**Selection from crystals of space group C2/m by maximum zone-centre phonon frequency without LO shift**

The search covers 9 crystals of space group C2/m, with the aim of finding a maximum zone-centre phonon frequency without LO shift of 193 cm⁻¹ (tolerance 30 cm⁻¹). Candidates were calculated one after another with MACE-MPA-0+D3(BJ) in MACE 0.3.16.

The table below lists the mean nearest-neighbour distance of each candidate as known from earlier calculations.

| candidate | mean nearest-neighbour distance (Å) |
|---|---|
| Hf2In2O7 | 1.999 |
| YTaO4 | 1.983 |
| ScCuBr4 | 2.630 |
| La2YCu3O6 | 1.955 |
| Bi2Sb2Te5S | 3.012 |
| Bi2Sb2Te3Se3 | 2.900 |
| BiSbTe2S | 2.960 |
| Ce3TiO8 | 2.197 |
| RbK5I6 | 3.490 |

Among crystals of space group C2/m, a larger mean nearest-neighbour distance has mostly gone with a lower maximum zone-centre phonon frequency without LO shift in earlier results, and the selection was made accordingly. Starting with YTaO4, the maximum zone-centre phonon frequency without LO shift comes out as 821 cm⁻¹. The value lies above the target. Bi2Sb2Te5S, whose mean nearest-neighbour distance is larger at 3.012 Å, was calculated next and gives 182 cm⁻¹. With this result within the tolerance, the search is complete. It required two runs.